## Finding the share of W replaced by Ta that gives WS2 (single layer) a target lattice parameter a

Problem: find the share of W replaced by Ta for which the lattice parameter a of WS2 (single layer) is 3.252 Å, within 0.008 Å. Method: calculations with PBEsol, carried out in GPAW 26.7.0. The available settings are 0, 33.3, 66.7 and 100 %, and no other values can be run.

The search begins with a run at 100 %, which gives 3.299 Å. Next comes 33.3 %, which gives 3.211 Å. It is chosen because the first run, made at the extreme setting, gave a value that was too high, so only settings on the opposite side are left to try. A straight line through the last two runs reaches the target at about 64 %. The nearest available setting is 66.7 %, which gives 3.256 Å. This meets the target of 3.252 Å within the tolerance, and the search ends.